**Strain along [0001] under uniaxial stress as a route to a target band gap in GaAlP2 (P3m1)**

The question here is the strain along [0001] under uniaxial stress at which GaAlP2 (P3m1) attains a band gap of 2.06 eV, within 0.01 eV, and it is answered by calculations with HSE06@PBE in GPAW 26.7.0. All structures had first been relaxed with LDA. Runs could be performed at -1.5, 0, +1.5 and +3 % and at no other settings.

At +1.5 %, the first run yields 2.15 eV. Since the value is too high and a single run gives no direction, a second one follows at −1.5 %, yielding 2.30 eV. A straight line through the last two runs reaches the target at about +3.3 %. The nearest available setting is +3 %, which gives 2.06 eV. The result falls within the tolerance, which concluded the search.